Using UPET 0.3.1 with PET-OMAD-S, we search for the biaxial strain in the (001) plane that gives ZrHf2CN2 (Imm2) a volume per atom of 12.16 Å³, accepting any result within 0.03 Å³ of this value. Within the present set of calculations, the setting can take only the values -1, 0, +1 and +2 %, and values in between are not accessible.

At 0 %, the starting point of the search, the result is 11.80 Å³.

As the current result is too low and stretching a crystal usually gives it more volume, the search continues on the side this indicates, with +2 %. That run gives 12.14 Å³.

At +2 % the result of 12.14 Å³ satisfies the target of 12.16 Å³, and no further runs are needed. In total, two runs were made.